Finding the strain along [0001] under uniaxial stress that gives GaAlAs2 (R3m) a target band gap

I look for the strain along [0001] under uniaxial stress that gives GaAlAs2 (R3m) a band gap of 0.52 eV, within 0.02 eV. Method: PBEsol, run in CP2K. My choice is limited to -4.5, -3, -1.5 and 0 %.

I start at 0 %. It gives 0.64 eV. I started at one end of the available settings and the value was too high. Every remaining setting lies on one side. With −3 % the value is 0.38 eV. From a straight line through the last two runs: about −1.4 %. Next run at −1.5 %, the closest I can use. Result: 0.52 eV. This is close enough to 0.52 eV. The search ends after three runs.